## Transverse strain of GaSb (wurtzite) as a function of strain along [11-20] under uniaxial stress

This section records a search for the strain along [11-20] under uniaxial stress at which the transverse strain of GaSb (wurtzite) equals −0.6 % to within 0.1 %. All runs used PBEsol in VASP 6.6.1. My runs can be set up at -2.4, -1.2, +1.2 and +2.4 % and nowhere else.

I started at −1.2 %, which gives 0.3 %.

So far the value is too high. Since a crystal that is stretched in one direction usually shrinks across it, I moved to +1.2 %, which gives −0.3 %.

A straight line through the last two runs reaches the target at about +2.4 %. The nearest setting available is +2.4 %, which gives −0.6 %.

With this result the search is finished, after three runs in total.

The table below records every run, in the order in which I performed them.

| strain (%) | transverse strain (%) |
|---|---|
| −1.2 | 0.3 |
| 1.2 | −0.3 |
| 2.4 | −0.6 |